At which biaxial strain in the (001) plane does the density of CoCu3Au2 (P2/m) come to 13.037 g/cm³, within a tolerance of 0.010 g/cm³? This is established through calculations with EAM using LAMMPS 22 Jul 2025. Results can be obtained at -0.5, 0, +0.5 and +1 %, and at no other settings.

An initial calculation at +0.5 % yields 13.112 g/cm³. The result so far is too high. The relation that stretching a crystal usually lowers its density determines the side on which the search continues, and the calculation at +1 % yields 13.040 g/cm³. The target is thereby reached within the tolerance, and the search closes after two runs.